Which of 9 crystals that contain magnesium has a band gap of 6.68 eV within 0.10 eV? To answer this, candidates were calculated one after another using r2SCAN as implemented in VASP 6.6.1. The mean nearest-neighbour distance of each candidate, as known from earlier calculations, is listed in the table below.

\begin{tabular}{lrr}
\hline
candidate & structure & mean nearest-neighbour distance (Å) \\
\hline
NaMgBi & P4/nmm & 3.055 \\
Mg2Cd2Te2SeS & Pmm2 & 2.612 \\
Mg2PbSe2S & Cmc2\_1 & 2.529 \\
Mg7CdSi4 & P-43m & 2.733 \\
LaMgPO & R-3m & 2.447 \\
MgPb & Pmma & 3.215 \\
CaMg2S3O12 & P6\_3/m & 1.581 \\
Mg2CdO3 & I4/mmm & 2.102 \\
MgZn2SeS2 & I-4m2 & 2.387 \\
\hline
\end{tabular}

Previous results for crystals that contain magnesium show a general tendency for the band gap to be smaller when the mean nearest-neighbour distance is larger, and candidates were chosen with this in mind.

For NaMgBi, taken first, the result is 0.77 eV.

Being below the target, this result points to a smaller mean nearest-neighbour distance. CaMg2S3O12, with 1.581 Å, was therefore calculated next and gives 6.64 eV.

Its value matches the target of 6.68 eV within the tolerance, so this is the crystal being looked for.